Determination of the strain along [0001] under uniaxial stress that yields a target volume per atom in InP (wurtzite)

At which strain along [0001] under uniaxial stress does the volume per atom of InP (wurtzite) attain 26.090 Å³, within a tolerance of 0.020 Å³? This question is addressed by Vashishta calculations in LAMMPS 22 Jul 2025. In the present work, only the settings 0, +1.2, +2.4 and +3.6 % were accessible to calculation.

A first calculation is made at 0 %, giving 25.843 Å³. The value obtained so far is too low. Since stretching a crystal usually gives it more volume, the next run used +2.4 %, which gave 26.087 Å³. The value thus meets the target of 26.090 Å³ within the stated tolerance, and the search ends here after two runs.